Finding the biaxial strain in the (010) plane that gives BaSrZr2O6 (Amm2) the wanted volume per atom

This memo records a search for the biaxial strain in the (010) plane at which BaSrZr2O6 (Amm2) reaches a volume per atom of 15.209 Å³, give or take 0.060 Å³. All runs use PBE in VASP. Runs are available only at -3, -1.5, 0, +1.5 and +3 %.

A first calculation at 0 % yields 14.888 Å³.

The value so far is too low. Since stretching a crystal usually gives it more volume, I moved to +3 %, which gave 15.491 Å³.

A linear estimate from the last two points puts the target near +1.6 %. I ran the closest setting, +1.5 %, and got 15.187 Å³.

The result is within tolerance of the target, so no further runs are needed. Total: three runs.